### The uniaxial stress of Si2GeO6 (C222) as a function of strain along [100] under uniaxial stress

At which strain along [100] under uniaxial stress does the uniaxial stress of Si2GeO6 (C222) reach −1.24 GPa, within 0.20 GPa? This is answered here by calculations with PET-OMat-S in UPET 0.3.1. For reference, the available settings are -2, -1, +1 and +2 %, and no others.

At +1 %, the first calculation yields 1.21 GPa.

It is known that more stretching needs more tensile stress. With the current value too high, the next setting to try is −1 %, which yields −1.16 GPa. The result meets the target within the tolerance, which ends the search after two runs.